For LiFeP2O7 (P2_1), we search for the biaxial strain in the (001) plane at which the strain normal to the plane equals 1.6 % within 0.2 %. All runs use PBEsol in VASP 6.6.1. Only -3, -1.5, +1.5 and +3 % are available as settings for the runs.

We begin with −1.5 %. The result is 0.8 %.

We know that a crystal that is stretched in a plane usually gets thinner across it. With the current value too low, this points to −3 %, which yields 1.6 %. We accept this result, since it falls within the tolerance around the target 1.6 %. The search ends after two runs.